This section looks for a maximum gap near the Fermi level of 0.388 eV among 13 nitrogen-doped crystals, with a tolerance of 0.070 eV. Calculations use r2SCAN in the unnamed code and are done one by one. Earlier calculations provide the change in volume per atom for all candidates. They are listed here.

```
candidate   crystal structure                                                               defect  change in volume (%)
CsCuC2               P4_2/mmc                                            N-doped, cell of 32 atoms                  -1.0
Si3SnC4                  P3m1  N-doped, −1.5% biaxial strain in the (0001) plane, cell of 32 atoms                  -0.3
Cu2O                    Pn-3m                                            N-doped, cell of 24 atoms                  -0.5
MgCr2O4              I4_1/amd                                            N-doped, cell of 28 atoms                  -0.1
ZrTi2Pb3O9               Pmm2                                            N-doped, cell of 30 atoms                   0.0
HfSi5C6                    Pm                                            N-doped, cell of 24 atoms                  -0.9
AlGa7As8                   Pm                                            N-doped, cell of 32 atoms                  -4.1
HfTiSe4                    Pc                                            N-doped, cell of 24 atoms                  -0.1
Cu2GeTeS2                Imm2                                            N-doped, cell of 30 atoms                  -3.0
MnAlO3                    P-1                                            N-doped, cell of 30 atoms                  -0.8
Ba3SrTa2O9             P6_3/m                                            N-doped, cell of 30 atoms                   0.4
VAg3O4                   C2/c                                            N-doped, cell of 32 atoms                  -0.8
La2Lu2Y2O9               P3m1                                            N-doped, cell of 45 atoms                   0.2
```

Earlier results for nitrogen-doped crystals show that those with a larger change in volume per atom mostly have a larger maximum gap near the Fermi level. This guides the choice.

The search begins with N-doped VAg3O4. The calculated maximum gap near the Fermi level is 1.122 eV. This is too high. A crystal with a smaller change in volume per atom is next: N-doped CsCuC2, with -1.0 %. It gives 1.581 eV. N-doped CsCuC2 did not follow the expected trend. Its result moved away from the target, so the change in volume per atom does not explain everything. The search continues. To bring the value down, a crystal with a smaller change in volume per atom is chosen. This is N-doped Cu2GeTeS2 (-3.0 %), which gives 0.433 eV. This crystal is the one that was looked for.